Candidates from a set of 10 crystals that contain aluminium are calculated in turn, with PBEsol in ABINIT 10.8.3, until one has a volume per atom within 0.600 Å³ of 23.196 Å³. The mean atomic mass of each candidate is already known and is listed below.

```
candidate,mean atomic mass (u)
Al6AsN5 (P31m),25.6
AlGa2PN2 (P3m1),37.6
AlGa2Sb2As (P3m1),80.8
Hf3AlC (Pm-3m),114.9
GaAlN2 (Pmc2_1),31.2
ZrAlWC (P-6m2),78.5
Al2InAsP2 (P3m1),50.9
AlBPN (Pmc2_1),20.7
AlGa2Sb3 (P3m1),88.6
AlBN2 (R3m),16.5
```

For crystals that contain aluminium, earlier results indicate that the volume per atom is mostly larger where the mean atomic mass is higher. This serves as a guide.

1. The search starts with AlGa2Sb2As, which gives 26.609 Å³.
2. To bring the value down, a candidate with a lower mean atomic mass is taken: Al2InAsP2, at 50.9 u. The result is 22.802 Å³.

The target was 23.196 Å³. This crystal meets it within the tolerance, so the search stops here.